## Finding the biaxial strain in the (001) plane that gives NiMo (P4/mmm) the wanted volume per atom

Here we search for the biaxial strain in the (001) plane at which the volume per atom of NiMo (P4/mmm) equals 13.109 Å³ to within 0.020 Å³, using MACE-MPA-0 in MACE. We can only run the calculation at -0.8, 0, +0.8 and +1.6 %.

To begin with, we calculate at 0 % and get 13.200 Å³. The value so far is too high. Since stretching a crystal usually gives it more volume, the next setting to try is −0.8 %, which gave 13.096 Å³. We have our answer: −0.8 %, with a result of 13.096 Å³. That took two runs.